We search 13 crystals of space group Cm that contain phosphorus for a minimum direct gap of 1.66 eV, within 0.07 eV, and calculate the minimum direct gap for one candidate at a time with LDA in CP2K. Before these calculations, we relax the crystal structures with PBEsol. Each candidate comes with a known mean atomic mass, listed in the table below.

| candidate | mean atomic mass (u) |
|---|---|
| Al2In2As3P | 67.42 |
| AlGa2AsP2 | 50.55 |
| Ga4InAs2P3 | 63.65 |
| B4PN3 | 14.53 |
| AlIn2P3 | 58.26 |
| B3PN2 | 15.24 |
| Al6As5P | 47.29 |
| Ga5SbAs2P2 | 68.22 |
| Al2GaInP4 | 45.30 |
| LaP3O8 | 29.99 |
| AlIn2Sb2P | 88.52 |
| Al5InAs3P3 | 47.28 |
| Ga3InAsP3 | 61.48 |

To choose the next candidate, I rely on earlier results for crystals of space group Cm that contain phosphorus: those with a higher mean atomic mass mostly have a smaller minimum direct gap. The search opens with B4PN3, which gives 2.01 eV. Because the result is too high, we move to a higher mean atomic mass and choose B3PN2 (15.24 u). Its result is 1.70 eV. B3PN2 meets the target with 1.70 eV, after two runs.